## Choosing the pressure for TiTaNb2Ru4 (Amm2) to reach a set density

The target is a density of 10.991 g/cm³ for TiTaNb2Ru4 (Amm2), to within 0.010 g/cm³. Runs with r2SCAN in VASP 6.6.1 at different values of the pressure are used to locate it. Only the settings 0, 2, 4 and 6 GPa were available for the runs.

We begin at 4 GPa, which yields 11.163 g/cm³. With the value too high, the choice of the next setting follows from the fact that pressure raises the density. Accordingly, 0 GPa is tried next, and it yields 10.990 g/cm³.

The result is close enough to the target of 10.991 g/cm³, and the search stops after two runs. If the runs are interpolated, 10.991 g/cm³ itself corresponds to roughly 0.02 GPa.